We determine the strain along [010] under uniaxial stress for which the uniaxial stress of ZnCdTeSe (Pmm2) equals 1.3 GPa within 0.1 GPa, and we do so by running Stillinger-Weber calculations in LAMMPS. For this question, the available settings are -2, -1, +1 and +2 %, and we cannot compute any values in between.

The search starts at −1 %, where the result is −0.6 GPa. The current value is too low, and more stretching needs more tensile stress. The next setting is therefore +1 %. It returns 0.6 GPa.

From a linear estimate based on the last two runs, we expect the target near +2.2 %. We run at +2 %, the closest available setting, and obtain 1.3 GPa. This meets the target of 1.3 GPa within the tolerance, and the search finishes after three runs.